Which of 15 films with (001) faces has an ionisation energy of 8.81 eV, within 0.10 eV? To answer this, we run HSE06 calculations in VASP, one candidate at a time. The crystal structures come from an earlier relaxation with r2SCAN.

Earlier calculations supply the band gap for all candidates, and I list them here.

```
candidate,crystal structure,film,band gap (eV)
NaSb(001),P2_1/c,16.4 Å,1.308
PbS(001),rock salt,14.9 Å,1.366
PtSbAs(001),P2_13,12.4 Å,0.311
MgH2(001),rutile,18.0 Å,4.492
CdO(001),rock salt,14.1 Å,0.952
ZrTiO4(001),C2/m,21.7 Å,4.129
GaAs(001),Pa-3,3.5 Å,2.377
ZrO2(001),P4_2/mnm,8.1 Å,4.600
ScNbO4(001),P2/c,7.6 Å,4.274
In2AsP(001),P2_13,11.1 Å,1.092
Cd3Se2S(001),Immm,17.7 Å,0.225
SnSe(001),rock salt,6.0 Å,1.466
KTcO4(001),I4_1/a,9.4 Å,4.836
RuS2(001),Pa-3,8.4 Å,1.935
PbSe(001),rock salt,15.6 Å,1.222
```

For films with (001) faces, earlier results link a larger band gap to a higher ionisation energy in most cases, and this guides the choice.

1. The search opens with GaAs(001), which gives 5.91 eV.
2. Since the last value is too low, the next candidate is KTcO4(001), with a larger band gap of 4.836 eV. We obtain 8.76 eV.

The result falls within the tolerance, so this is the crystal the search is after.